Among 10 crystals of space group R3m, the search is for a crystal with a volume per atom of 25.2 Å³, allowing 0.5 Å³. Each candidate's volume per atom is computed in turn with PBEsol in the unnamed code.

The candidates are listed below together with their mean atomic mass, which is known beforehand.

```
candidate,mean atomic mass (u)
Ge4Te3Se,94.0
Si3Ge4C,48.3
Cd5Te2Se2S,100.7
Zn5Se2S3,58.1
ZnAlGaO4,32.3
MgSnAsP,62.2
PrYO2F2,50.0
MgInAsSe,73.3
Al5Sb3P2,56.2
Ni3Ag4Ir,100.0
```

In crystals of space group R3m, as earlier calculations show, a higher mean atomic mass mostly coincides with a larger volume per atom. The search takes this tendency as its guide.

1. Beginning with ZnAlGaO4, the volume per atom is found to be 10.3 Å³.
2. With the value below the target, Ge4Te3Se is chosen for its higher mean atomic mass of 94.0 u. Its result is 25.3 Å³.

This crystal fulfils the requirement, and no further candidates need to be examined.